We wanted to find the thickness of a film with (001) faces at which the electron affinity of CaSe (rock salt) came to 1.83 eV, within 0.01 eV, and answered this with HSE06@PBE calculations in GPAW. All crystal structures had been relaxed beforehand with r2SCAN. Runs could be carried out only at 5.9, 8.8, 11.8 and 14.7 Å, so the search was restricted to these settings.

The first run, at 14.7 Å, gave 2.04 eV. With the first run at the end of the available range and its result too high, every remaining candidate lay on one side. We took 11.8 Å next and obtained 2.01 eV. That step moved in the right direction but fell short, so we went on to 8.8 Å and obtained 1.90 eV. Moving the right way but not far enough, we took a further step to 5.9 Å. It gave 1.83 eV. With the result inside the tolerance around the target of 1.83 eV, the search finished after four runs.